Which pressure gives YAl5N6 (P-3m1) a volume per atom of 9.10 Å³, within 0.02 Å³? We answer this with PET-MAD-S 1.6 calculations in UPET. The answer has to come from a fixed set of settings, because runs are possible only at 0, 4, 8 and 12 GPa.

Our first setting is 0 GPa. It gives 9.27 Å³.

So far the result is too high. We know that pressure lowers the volume per atom. This points us to 4 GPa, and the run there gives 9.11 Å³. After two runs, 4 GPa gives 9.11 Å³, which meets the target.